Which share of Sc replaced by Al gives ScN (rock salt) a band gap of 4.560 eV, within 0.200 eV? Runs with LDA in CP2K are used to find it. Runs are available only at 0, 25, 50, 75 and 100 %.

Starting at 25 %, the calculation gives 0.189 eV.

This lies below the target. A single run cannot show the trend, so the next run is at 0 %. The result is 0.000 eV.

The direction was wrong. At 50 %, on the other side, the result is 0.497 eV.

The value moved toward the target but fell short. So the next run goes further, to 100 %. It gives 4.604 eV.

This value lies close enough to the target of 4.560 eV. The search is complete.